## Choosing the share of P replaced by As for B2PN (P3m1) to reach a set density

For B2PN (P3m1), the aim is a density of 4.138 g/cm³ within 0.080 g/cm³. The share of P replaced by As is varied, and each setting is calculated with PBE in VASP 6.6.1. We were able to run the calculations at 0, 33.3, 66.7 and 100 %, and at no other settings.

The initial setting is 33.3 %, and it gives 3.675 g/cm³.
Because the value lies below the target and the direction is not yet known, we add a run at 100 %. It yields 4.630 g/cm³.
A straight line through the last two runs reaches the target at about 66 %. The nearest available setting is 66.7 %, which gives 4.178 g/cm³.
Since this matches the target of 4.138 g/cm³ within the tolerance, no further runs are needed.